# Finding the pressure that gives NaAs (P2_12_12_1) the wanted density

This entry searches for the pressure at which the density of NaAs (P2_12_12_1) is 3.39 g/cm³, allowing 0.02 g/cm³. PET-OMat-S calculations in UPET 0.3.1 supply the values. For reference, the settings that can be run are 0, 1, 2, 3 and 4 GPa. Values in between cannot be computed directly.

I start at 3 GPa, which gives 3.62 g/cm³. The value so far is too high. Since pressure raises the density, the next run moves to 1 GPa, which gives 3.39 g/cm³. This lies within the tolerance of the target, so the search ends here.